## Screening crystals of three elements by estimated Vickers hardness

Which of 11 crystals of three elements has an estimated Vickers hardness of 10 GPa, to within 1 GPa? We calculate the estimated Vickers hardness one candidate at a time with PET-MAD-S 1.6 in UPET. Here are the mean nearest-neighbour distances of the candidates, from calculations done before.

| candidate | structure | mean nearest-neighbour distance (Å) |
|---|---|---|
| Si6SnC | R3m | 2.1603 |
| GaIn2As3 | I-4m2 | 2.5611 |
| Al2SbAs | P3m1 | 2.5257 |
| Si4Ge3C | P-43m | 2.1369 |
| Al4SbAs3 | Pmm2 | 2.4914 |
| Ga6AsN5 | P31m | 1.9947 |
| AlBN2 | P-4m2 | 1.6925 |
| Al5As2P3 | Imm2 | 2.3881 |
| In5As3P2 | R3m | 2.5896 |
| Al4PN3 | P-43m | 1.9918 |
| In4PN3 | P-43m | 2.2362 |

For crystals of three elements, earlier results suggest that as the mean nearest-neighbour distance rises, the estimated Vickers hardness tends to fall. That helps in choosing which candidate to try.

We start with In4PN3, which gives 7 GPa.

That falls short. A crystal with a smaller mean nearest-neighbour distance is next, namely Si4Ge3C at 2.1369 Å, giving 10 GPa.

The search ends here, since this crystal is the one sought.